We look for the pressure that brings the volume per atom of SnS2 (Fd-3m) to 21.9 Å³ (tolerance 0.1 Å³), using PBEsol+D3(BJ) in SIESTA. Runs are possible only at 0, 1, 2 and 3 GPa.

We start at 0 GPa and get 22.4 Å³. With the value too high, the search turns to 1 GPa, because pressure lowers the volume per atom. The run gives 21.9 Å³. With this result inside the tolerance, the search ends. It takes two runs in all.